Among 14 crystals that contain antimony, I'm looking for one whose effective electron mass comes to 1.29 mₑ, within 0.05 mₑ. Method: LAK in VASP, one candidate per run. These runs start from structures that r2SCAN had already relaxed. For each candidate, the band gap from earlier calculations is as follows.

| candidate | band gap (eV) |
|---|---|
| Ga5SbAs3P (Cm) | 1.17 |
| AlGaSb4N6 (Cm) | 1.47 |
| Cs2AgSbBr6 (Fm-3m) | 1.31 |
| Bi2Sb2Te4SeS (Cm) | 0.76 |
| Ga5InSb5As (Cm) | 0.40 |
| AlInSbP (P3m1) | 0.77 |
| AlGaIn2Sb4 (Cm) | 0.46 |
| Nb2VSbO10 (Pm) | 0.94 |
| BiSbTe2S (Cm) | 0.86 |
| In5SbAs3P (Cm) | 0.43 |
| K2AuSbCl6 (Fm-3m) | 0.57 |
| ZrTi3Co4Sb4 (P-43m) | 1.24 |
| K2AgSbBr6 (Fm-3m) | 1.26 |
| Al5InSb4As2 (P3m1) | 0.97 |

For crystals that contain antimony, previous results show the effective electron mass is mostly larger where the band gap is larger. We use this to pick the next candidate. In5SbAs3P goes first and comes out at 0.04 mₑ. Too low. Going to a larger band gap, I picked ZrTi3Co4Sb4 (1.24 eV), which gives 1.97 mₑ. A straight line through the last two results puts the target at a band gap of about 0.95 eV. Among the remaining candidates, Nb2VSbO10 comes nearest, at 0.94 eV. It gives 1.32 mₑ. That is the one. Finished after three runs.